The question is which strain along [001] under uniaxial stress brings the volume per atom of FeNi7 (Cmmm) to 10.73 Å³, within 0.01 Å³. Each run uses PET-OMat-S in UPET 0.3.1. Available settings for runs: -2.4, -1.2, 0, +1.2 and +2.4 %, and none in between.

At 0 %, the result is 10.87 Å³.

The value so far is too high. Since stretching a crystal usually gives it more volume, the next run uses −1.2 %, which gives 10.80 Å³.

A straight line through the last two runs reaches the target at about −2.4 %. The nearest available setting, −2.4 %, gives 10.73 Å³.

This is within tolerance of the target, 10.73 Å³, and the search ends after three runs.